A value of the strain along [1-100] under uniaxial stress is looked for at which the transverse strain of ZrTaCN (P3m1) lies within 0.050 % of -0.275 %. The calculations are done in UPET 0.3.1 with PET-OMat-S. It should be kept in mind that runs are possible at -2.4, -1.2, +1.2 and +2.4 % and at no other settings.

A value of 0.250 % is found in the first run, which is made at -1.2 %. A value that is too high has been obtained. As a crystal that is stretched in one direction usually shrinks across it, the next run is made at +1.2 %. This run yields -0.288 %. The target is therefore met within the tolerance, and the search ends here after two runs. When the results of the runs are interpolated, a setting of about +1.14 % is found for exactly -0.275 %.